### A target maximum zone-centre phonon frequency without LO shift among crystals that contain palladium

Which of 12 crystals that contain palladium has a maximum zone-centre phonon frequency without LO shift of 159.72 cm⁻¹, within 10.00 cm⁻¹? The maximum zone-centre phonon frequency without LO shift is calculated with PBEsol in the unnamed code for one candidate at a time. The volume per atom of the candidates, as obtained in earlier calculations, is summarised in the following table.

| candidate | structure | volume per atom (Å³) |
|---|---|---|
| Al2Ni5Pd | I4/mmm | 11.525 |
| InAgPdRe | F-43m | 16.535 |
| InPd2Sb | P-6m2 | 19.786 |
| GaAuPdSn | P3m1 | 19.201 |
| TaPd2 | I4/mmm | 15.525 |
| PdPtSi2 | Pmc2_1 | 14.715 |
| La2CdPd2 | P4/mbm | 23.728 |
| Y3Zn2Pd | P4/mmm | 21.408 |
| Ag2AuPdSn2 | P4/nmm | 18.922 |
| InCu4Pd | F-43m | 13.309 |
| CaPd2P2 | I4/mmm | 16.272 |
| Pd2BC2 | I4/mmm | 10.169 |

Among crystals that contain palladium, a larger volume per atom mostly goes with a smaller value of maximum zone-centre phonon frequency without LO shift, according to earlier results. The search makes use of this.

For InCu4Pd, the first candidate, the calculation gives 344.35 cm⁻¹.

To bring the value down, the next candidate is TaPd2, with a larger volume per atom of 15.525 Å³. Its result is 217.83 cm⁻¹.

The last two results, joined by a straight line, point to a volume per atom of about 16.543 Å³. InAgPdRe, with 16.535 Å³, is the closest remaining candidate and gives 163.97 cm⁻¹.

This crystal fulfils the condition, which concludes the search.